The aim is to find the biaxial strain in the (11-20) plane at which Zr3CN2 (P-3m1) has a strain normal to the plane of 0.43 %, within 0.09 %. The strain normal to the plane is calculated with PBEsol in Quantum ESPRESSO 7.5. Calculations are available only at -1.5, -0.75, +0.75 and +1.5 %.

A first calculation at +0.75 % gives -0.46 %. It is known that a crystal that is stretched in a plane usually gets thinner across it. With the value so far too low, the search moves to -0.75 %, which yields 0.49 %. With this result inside the tolerance, the search is complete after two runs.